Search of crystals of space group Amm2 by Young's modulus

Task: among 14 crystals of space group Amm2, find one with a Young's modulus of 293.70 GPa, within 10.00 GPa. Each candidate is calculated in turn with PET-OMAD-S in UPET. We already have the volume per atom of each candidate from earlier calculations. They are listed below.

```
candidate    volume per atom (Å³)
Ti3W3Si4                   14.280
V2Si3Ge                    12.931
Ba2GeSn5                   29.738
Cu5AuSn2                   14.736
La2Hg3Pt3                  22.069
Ti2Pd3MoGe3                15.101
W2SiGe3                    14.524
Sc2Zn2CdPt                 17.272
Cs2HgGeCl6                 29.252
La2InSi                    28.217
CsK5S6                     30.962
Lu3In2Pt3Sn                20.328
ZrHf3P3C                   16.233
Sc3Cu2AuSi3                15.680
```

Earlier results for crystals of space group Amm2 help here. In these, the Young's modulus is mostly lower when the volume per atom is larger.

Cs2HgGeCl6 is calculated first. Its Young's modulus is 28.24 GPa. This is too low, so we need a smaller volume per atom. V2Si3Ge has 12.931 Å³. Its result is 291.87 GPa. So this is the crystal we wanted. It meets 293.70 GPa.